Reaching a target density in AgPbBrO (P4/nmm) by adjusting the pressure

At what pressure does the density of AgPbBrO (P4/nmm) come to 7.04 g/cm³, within 0.06 g/cm³? Calculations with r2SCAN+rVV10 in the unnamed code answer this. The available settings are limited to 0, 1, 2, 3 and 4 GPa.

Our first try is at 0 GPa, which gives 6.46 g/cm³.

Our current value is too low, and pressure raises the density. The search therefore moves to 2 GPa, which gives 7.06 g/cm³. The result is close enough to the target, so we are done after two runs.